This search goes through 11 crystals that contain boron to find one with a minimum direct gap of 0.658 eV, within 0.100 eV. Candidates are calculated one by one with LDA, using SIESTA. The structures used here are not relaxed with the same method. They were relaxed earlier with PBEsol. We already know the mean atomic mass of each candidate. These values are listed here.

| candidate | mean atomic mass (u) |
|---|---|
| Al2BAs3 (P3m1) | 48 |
| Al2GaBAs4 (P-42m) | 54 |
| SrSnB2O6 (R-3) | 32 |
| AlGa2BN4 (Cm) | 29 |
| MgSnB2O6 (R-3) | 26 |
| Al2BN3 (P6_3mc) | 18 |
| AlBAs2 (P-4m2) | 47 |
| AlIn6BN8 (P-42m) | 52 |
| AlBN2 (Cm) | 16 |
| AlB3N4 (P-43m) | 14 |
| GaIn6BN8 (P-42m) | 55 |

Among crystals that contain boron, a higher mean atomic mass mostly goes with a smaller minimum direct gap, as earlier results show. We use this to choose among the candidates.

The first calculation is for AlBN2 and gives 3.362 eV.

This is too high, so the next candidate should have a higher mean atomic mass. We take AlBAs2, whose mean atomic mass is 47 u. It gives 0.722 eV.

No further crystals need to be checked, because this result is within the tolerance. This crystal is the one that was looked for.